This entry tracks a search for the thickness of a film with (11-20) faces that brings the ionisation energy of Ga3InSb2As2 (P3m1) to 4.900 eV, within 0.030 eV, using r2SCAN calculations in the unnamed plane-wave code. Calculations are available only at the following settings: 4.3, 6.4, 8.6 and 10.7 Å.

A first calculation at 4.3 Å yields 5.482 eV. The first run sat at one end of the available settings and its value came out too high. That leaves only the settings on one side, so the next run uses 8.6 Å, which gives 5.098 eV. The last step went the right way but not far enough, so the next run is at 10.7 Å, further on. It gives 4.895 eV. That meets the target within the tolerance, which ends the search after three runs.